Setting the density of Al3Pt2 (P-3m1) through the choice of strain along [0001] under uniaxial stress

At which strain along [0001] under uniaxial stress does the density of Al3Pt2 (P-3m1) reach 9.72 g/cm³, within 0.01 g/cm³? r2SCAN calculations in VASP answer this. The available settings are -2.4, -1.2, 0, +1.2 and +2.4 %, and no others.

The first run, at 0 %, gives 9.83 g/cm³.

The current result is too high. Because stretching a crystal usually lowers its density, the step goes to +2.4 %. It gives 9.72 g/cm³.

The result is close enough to 9.72 g/cm³, and the search ends here.